At which pressure does the mean nearest-neighbour distance of VW3Se2S6 (P3m1) come to 2.443 Å, within 0.001 Å? I answered this with calculations using rVV10 in the unnamed plane-wave code. Only 0, 1, 2 and 4 GPa can be used as settings.

The first run, at 0 GPa, gives 2.447 Å. At this point the result was too high. It is known that pressure usually brings the atoms closer together, so the next run used 1 GPa and gave 2.443 Å. That is close enough to the target of 2.443 Å, and no further runs were needed.